This section looks at the electron affinity of Al2O3 (R-3c). We look for the thickness of a film with (0001) faces where it equals 1.79 eV, within 0.02 eV. All runs use PBEsol in VASP. The runs are limited to 4.3, 6.5, 8.7 and 10.8 Å.

The first run is at 10.8 Å. It gives 1.72 eV. The search started at one end of the range, and the result was too low. That leaves only the settings on one side. I chose 8.7 Å for the next run. The result was 1.78 eV. With 8.7 Å we get 1.78 eV, which meets the target. The search is finished after two runs.